**Si5SnC6 (Cm): setting the formation energy by varying the share of Si replaced by Ge**

For Si5SnC6 (Cm), the share of Si replaced by Ge is sought at which the formation energy comes to 0.33 eV/atom (within 0.03 eV/atom). Calculations with r2SCAN in VASP 6.6.1 were used for this. It should be kept in mind that calculations are possible at 0, 20, 60, 80 and 100 % and at no other settings.

The first run, at 60 %, gives 0.22 eV/atom. As the result is too low and the direction is not yet clear from one point, 0 % was tried as well. This gives −0.10 eV/atom. From a straight line through the two most recent results, the target should be met near 81 %. The run was made at 80 %, the nearest possible setting, giving 0.33 eV/atom. That lies within the tolerance, and no further runs were needed.